The strain along [110] under uniaxial stress required for C (diamond) to have a maximum zone-centre phonon frequency without LO shift of 1365.74 cm⁻¹, within a tolerance of 3.00 cm⁻¹, is found through a series of r2SCAN calculations in VASP. Calculations are available only at the settings -2.4, -1.6, -0.8 and 0 %.

The first run, at 0 %, gives 1322.59 cm⁻¹. The value from the first run, made at the end of the available range, is too low. The search accordingly moves to the settings that remain on one side, beginning with -0.8 %, which gives 1343.81 cm⁻¹.

By a linear estimate through the last two points, the target lies at about -1.63 %. The next run therefore uses -1.6 % and gives 1364.46 cm⁻¹. The result therefore matches the target of 1365.74 cm⁻¹ within the tolerance, and no further runs are needed.